Among 14 crystals that contain zinc, one with a band gap within 0.06 eV of 1.42 eV is sought. Calculations with revPBE in GPAW 26.7.0 are run for one candidate at a time. For the crystal structures, a prior relaxation with r2SCAN was used.

The following table lists the known mean atomic mass of each candidate.

| candidate | structure | mean atomic mass (u) |
|---|---|---|
| Zn3HgTe3Se | Cm | 107 |
| Zn4Cd2SnPbTe8 | Pm | 115 |
| K4ZnAsP | R3m | 47 |
| CdZnS2 | P3m1 | 60 |
| Zn2Hg3Te4Se | Imm2 | 132 |
| Mg2ZnCd3Te6 | C222 | 101 |
| ZnCd2S3 | C2 | 64 |
| MgZn2CdS4 | Amm2 | 49 |
| Zn3HgTeSe3 | Cm | 95 |
| ZnCdSe2 | P-4m2 | 84 |
| MgZnCd2Se4 | Imm2 | 79 |
| Zn3SnTe4 | P4/mmm | 103 |
| Zn3HgTe2Se2 | Cm | 101 |
| Zn3HgTe4 | Cm | 113 |

For crystals that contain zinc, earlier results suggest that the band gap is mostly smaller where the mean atomic mass is higher. Candidates are chosen with this in mind.

1. The search begins with MgZnCd2Se4, which gives 1.17 eV.
2. That is too low, so a crystal with a lower mean atomic mass comes next: ZnCd2S3, with 64 u. It gives 1.46 eV.

The target of 1.42 eV is met by ZnCd2S3, at 1.46 eV, and the search ends after two runs.